Out of 11 crystals that contain gallium, which one has a formation energy of -0.407 eV/atom within 0.070 eV/atom? Candidates are calculated one at a time with PBE in VASP to answer this.

Earlier calculations already give the volume per atom for every candidate, as listed here:

| candidate | structure | volume per atom (Å³) |
|---|---|---|
| ZnGa2O4 | spinel | 10.8 |
| GaIn2Sb3 | C222_1 | 34.2 |
| GaSb2As2P | I-4m2 | 28.5 |
| AlGaIn2Sb4 | Fmm2 | 33.2 |
| AlGaCu2O4 | P-3m1 | 10.8 |
| Ga7Sb3As4 | R3 | 26.3 |
| Al3GaIn2Sb6 | C2 | 32.1 |
| Er6GaNi2 | Immm | 23.7 |
| Sc4AlGaN6 | Pmmm | 10.8 |
| Al5GaAs5P | Pm | 23.1 |
| GaIr3 | P6_3/mmc | 14.6 |

Among crystals that contain gallium, earlier results indicate that a larger volume per atom usually goes with a higher formation energy. That trend is used to guide the search.

The search begins with GaIn2Sb3, for which the formation energy is -0.130 eV/atom.

The result is too high, so a crystal whose volume per atom is smaller comes next. That is Al3GaIn2Sb6 (32.1 Å³), which gives -0.141 eV/atom.

Being too high, this calls for a candidate with a volume per atom that is smaller. GaSb2As2P, at 28.5 Å³, gives 0.173 eV/atom.

For GaSb2As2P the value went the wrong way despite the rule of thumb, which shows that the volume per atom alone does not decide the outcome. Even so, the search goes on. As the result lies above the target, the search continues with Er6GaNi2, where the volume per atom is smaller at 23.7 Å³, and obtains -0.388 eV/atom.

This is the crystal we were looking for, so the search stops here.